# Finding the share of S replaced by Se that gives SnS2 (Fd-3m) a chosen mean nearest-neighbour distance

The task is to find the share of S replaced by Se that brings the mean nearest-neighbour distance of SnS2 (Fd-3m) to 2.7478 Å, within 0.0070 Å. Each run is a PBE calculation in VASP. Only the settings 0, 25, 50, 87.5 and 100 % are open to us.

The first run, at 0 %, gives 2.6019 Å. The first run used an extreme setting. Its value is too low. Only settings on one side remain. The next run uses 50 %. It gives 2.6560 Å. The last step went the right way but not far enough. So the next run is at 87.5 %, further on. It gives 2.7071 Å. We moved in the right direction, but too little. The next setting, 100 %, goes further. The result is 2.7519 Å. The result is close enough to 2.7478 Å. The search is complete after four runs.